**A search among crystals that contain molybdenum for a given formation energy**

The formation energy of 14 crystals that contain molybdenum is not yet known. One with -0.4295 eV/atom, within 0.0300 eV/atom, is wanted. They are calculated one at a time with AM05 in VASP. For all candidates the mean atomic mass is known in advance.

```
candidate,mean atomic mass (u)
WMoSi2Ge2 (Cm),80.20
NbMo (CsCl type),94.43
MoP (WC type),63.46
Mo3Si5Ge (Cm),55.66
TaWMo2Si8 (I-4m2),65.11
W5Mo3 (R32),150.88
TiMo3 (Fm-3m),83.93
Ta2Mo2Si5Ge3 (Amm2),76.01
WMo (Cmmm),139.90
TaRuWMo (F-43m),140.45
MoN (WC type),54.98
TiMoCN (R3m),42.46
TaMo3 (Pm-3n),117.20
NbMo3 (Pm-3n),95.19
```

Among crystals that contain molybdenum, those with a higher mean atomic mass mostly have a higher formation energy. Earlier results show this. The search uses it.

The search starts with NbMo, whose formation energy is -0.1272 eV/atom.

The result lies above the target. Next is MoP, with a lower mean atomic mass of 63.46 u. It gives -0.7680 eV/atom.

A straight line through the last two results reaches the target at a mean atomic mass near 79.82 u. The closest candidate still left is WMoSi2Ge2 (80.20 u), which gives -0.3430 eV/atom.

The linear estimate from the last two results is a mean atomic mass of about 76.79 u. Among the remaining candidates, Ta2Mo2Si5Ge3 is nearest, with 76.01 u. The result is -0.4458 eV/atom.

This crystal matches the target. The search ends after four runs.